The question here is at which pressure the change in volume per atom of NiCu7Ag2Pt2 (Pmmm) reaches -7.180 %, within 0.300 %. It is answered with PBEsol calculations in CP2K. For this question the available runs cover 4, 8, 12 and 16 GPa only.

A first calculation at 4 GPa returns -2.120 %. Too high at the extreme setting, so the next run moves inward. At 12 GPa the result is -5.668 %. A straight line through the last two runs reaches the target at about 15.4 GPa. The nearest available setting is 16 GPa, which gives -7.186 %. This meets the target of -7.180 % within the tolerance, and the search is complete.

The table that follows lists each of these runs in turn, in the order they were made.

```
pressure (GPa)  change in volume (%)
4                             -2.120
12                            -5.668
16                            -7.186
```